### The lattice parameter a of CuScO2 (R-3m) as the share of Cu replaced by Ag is varied

The task is to find the share of Cu replaced by Ag at which CuScO2 (R-3m) has a lattice parameter a of 3.2542 Å, to within 0.0010 Å, using calculations with MACE-MPA-0 in MACE. The calculations in this exercise can only be run at the following settings: 0, 25, 50, 75 and 100 %.

At 100 %, where we start, the calculation gives 3.2396 Å. Run one took an extreme setting and fell short. Settings on one side are all that is left. Trying 50 % gives 3.2482 Å. A linear estimate from the last two runs puts the target at roughly 15 %. The nearest setting available is 25 %, which gives 3.2542 Å. This meets the target of 3.2542 Å within the tolerance, and the search is complete.

The runs discussed so far are summarised below, in the sequence in which they were performed.

| share replaced (%) | a (Å) |
|---|---|
| 100 | 3.2396 |
| 50 | 3.2482 |
| 25 | 3.2542 |